I look for a substitution energy of 1.37 eV, within 0.30 eV, among 11 bismuth-doped crystals. The calculations are done with PET-OMat-S in UPET, one crystal at a time. For each candidate the distance to the site's neighbours is already available from earlier calculations. I list them here.

| candidate | crystal structure | defect | mean distance to neighbours (Å) |
|---|---|---|---|
| HfNbCN | R3m | Bi-doped, cell of 28 atoms | 2.433 |
| Al2Fe3Si3 | P-1 | Bi-doped, cell of 32 atoms | 2.698 |
| Cd2GeSnO6 | R3 | Bi-doped, cell of 40 atoms | 2.209 |
| SrSnB2O6 | R-3 | Bi-doped, cell of 40 atoms | 2.276 |
| Ge7Sn | P3m1 | Bi-doped, cell of 32 atoms | 2.750 |
| HfTi3O8 | Immm | Bi-doped, cell of 36 atoms | 2.227 |
| InP | zinc blende | Bi-doped, cell of 32 atoms | 2.779 |
| ZrHfTi2N4 | I-4m2 | Bi-doped, cell of 32 atoms | 2.380 |
| SnP | rock salt | Bi-doped, cell of 32 atoms | 2.865 |
| In2Pt | antifluorite | Bi-doped, cell of 24 atoms | 2.859 |
| WSiGe | Cm | Bi-doped, cell of 36 atoms | 2.828 |

Within bismuth-doped crystals, earlier results point to a trend: the distance to the site's neighbours and the substitution energy mostly move in opposite directions. I choose the next candidate with this in mind.

I start with Bi-doped Cd2GeSnO6, whose substitution energy comes out at 2.49 eV.

Since the value lies above the target, I choose a crystal with a larger distance to the site's neighbours. This is Bi-doped SrSnB2O6 (2.276 Å), which gives 2.38 eV.

That is too high, so I turn to a crystal with a larger distance to the site's neighbours: Bi-doped ZrHfTi2N4, at 2.380 Å. It gives 7.43 eV.

This goes against the rule of thumb: Bi-doped ZrHfTi2N4 takes me further from the target. So the distance to the site's neighbours is not the whole story, and I keep going. Since the value lies above the target, I choose a crystal with a larger distance to the site's neighbours. This is Bi-doped SnP (2.865 Å), which gives 0.34 eV.

A linear estimate from the last two runs gives a distance to the site's neighbours of about 2.795 Å. The closest candidate still available is Bi-doped InP, at 2.779 Å, and it comes out at 1.56 eV.

That is within the tolerance, so this is the crystal I was looking for.